# Finding the thickness of a film with (100) faces at which NaMnP (P4/nmm) reaches a wanted net spin moment per atom

We look for the thickness of a film with (100) faces at which NaMnP (P4/nmm) has a net spin moment per atom of 0.764 μB (to within 0.010 μB), using PBE in Quantum ESPRESSO. The geometries used here come from earlier relaxations with PBEsol. Runs can be performed at 5.6, 7.4, 9.3 and 11.1 Å, but not at any intermediate setting.

The first calculation, at 9.3 Å, yields 0.621 μB. This is too low, and one run does not show which way to go, so we try 11.1 Å, which gives 0.576 μB. We reverse direction and run at 7.4 Å, obtaining 0.670 μB. The trend is right but the step was too short, so we run at 5.6 Å and get 0.767 μB. This matches the target of 0.764 μB within the tolerance, so the search ends.